We have 9 crystals that contain manganese and want one with a Sommerfeld coefficient of 3.0 mJ/(K²·mol of atoms), allowing 0.5 mJ/(K²·mol of atoms). Calculations with PBEsol+DMFT in w2dynamics 1.1.5 on the bands of Quantum ESPRESSO 7.5 are made for one candidate at a time. Before these calculations, the structures were relaxed with a different method, PBEsol. The calculations assume a paramagnet at 600 K. For each candidate, the table lists the maximum instantaneous d-shell moment from earlier calculations.

```
candidate       structure  max. instantaneous moment of a d shell (μB)
MnAl            CsCl type                                         2.57
Mn3Pt          Cu3Au type                                         2.47
Ti2MnAl2FePd2       P-4m2                                         1.86
Mn8N                Fm-3m                                         2.45
Ti2MnAl2FePt2       P-4m2                                         1.86
MnFeB              P4/mbm                                         2.03
Sr3MnN3            P6_3/m                                         2.21
Ti2MnAl2FeNi2       P-4m2                                         1.79
Mn4Si3Ge               R3                                         2.02
```

Among crystals that contain manganese, a larger maximum instantaneous d-shell moment has mostly gone together with a larger Sommerfeld coefficient in earlier results, and this guides our choice.

We begin with Ti2MnAl2FeNi2, for which the calculation gives 2.4 mJ/(K²·mol of atoms).

Since we are below the target, we choose a crystal with a larger maximum instantaneous d-shell moment. Ti2MnAl2FePd2, at 1.86 μB, gives 2.8 mJ/(K²·mol of atoms).

This is the crystal we were looking for, and the search ends here after two runs.